Using SevenNet-0 in SevenNet, we calculate the shear modulus of one candidate after another from 10 crystals that contain nickel until one comes within 2 GPa of 53 GPa. Previous calculations provide the volume per atom of each candidate, and the table below gathers them together.

```json
[
  {"candidate": "NiAuSn8 (C222)", "volume per atom (Å³)": 24.8},
  {"candidate": "Al4Ni3Ag (P4/mmm)", "volume per atom (Å³)": 13.1},
  {"candidate": "Co2Ni2PdPt3 (Pmm2)", "volume per atom (Å³)": 13.4},
  {"candidate": "Co2NiRuSi8 (R3m)", "volume per atom (Å³)": 13.5},
  {"candidate": "Co2Ni (CdI2 type)", "volume per atom (Å³)": 10.9},
  {"candidate": "Fe2Co2Ni (R3m)", "volume per atom (Å³)": 11.2},
  {"candidate": "Ni3Si2Ge (Pm)", "volume per atom (Å³)": 12.3},
  {"candidate": "CoNiPtSi6 (P3m1)", "volume per atom (Å³)": 14.0},
  {"candidate": "NiCu2Ag (P4mm)", "volume per atom (Å³)": 13.1},
  {"candidate": "Fe5Ni2Pt3 (P4/mmm)", "volume per atom (Å³)": 12.9}
]
```

Within crystals that contain nickel, earlier calculations suggest that a larger volume per atom usually comes with a lower shear modulus. That tendency guides which candidate is tried next.

For the first candidate, NiCu2Ag, the shear modulus comes out at 30 GPa. As the result lies below the target, the next choice is Co2Ni, with a smaller volume per atom of 10.9 Å³. It gives 69 GPa. Assuming a straight line through the last two results gives an estimated volume per atom of 11.8 Å³. Of the candidates still open, Ni3Si2Ge, with 12.3 Å³, is closest. It gives 33 GPa. The last two results, taken on a straight line, point to a volume per atom of about 11.5 Å³. We therefore take Fe2Co2Ni, whose volume per atom of 11.2 Å³ is nearest, and obtain 53 GPa. This crystal is therefore the one we were looking for, and no further candidates need checking.